Searching crystals that contain germanium for a given elastic constant C11

The question is which of these 10 crystals that contain germanium has an elastic constant C11 of 86.02 GPa, within 8.00 GPa. The elastic constant C11 is calculated with GFN1-xTB in tblite, one candidate at a time.

The table lists the volume per atom for each candidate, as obtained in earlier calculations.

| candidate | structure | volume per atom (Å³) |
|---|---|---|
| GeC | R-3m | 12.923 |
| TiSi4GeN8 | F-43m | 9.330 |
| Ge3C | P6_3mc | 18.578 |
| Si6GeSn5 | P3m1 | 26.490 |
| Si4GePbN8 | I-4 | 11.649 |
| Ge4SnC3 | P3m1 | 15.993 |
| TiGe3C4 | P3m1 | 12.195 |
| Ge3Sn | P-6m2 | 26.353 |
| Si5Ge6Sn | P3m1 | 23.850 |
| Si5GeSn2 | P3m1 | 24.729 |

For crystals that contain germanium, earlier results link a larger volume per atom to a lower elastic constant C11 in most cases. This is used to pick the next candidate.

Starting with Si4GePbN8, the calculated elastic constant C11 is 238.21 GPa.

The result is above the target, so I moved to a crystal with a larger volume per atom, namely Si5GeSn2 at 24.729 Å³. It gives 99.77 GPa.

Drawing a straight line through the last two results gives a volume per atom of roughly 26.028 Å³. The closest remaining match is Ge3Sn at 26.353 Å³, with a result of 97.80 GPa.

The last result lies above the target. Going to a larger volume per atom, the choice is Si6GeSn5 with 26.490 Å³, giving 80.52 GPa.

That is within the tolerance, so this crystal is the one being looked for.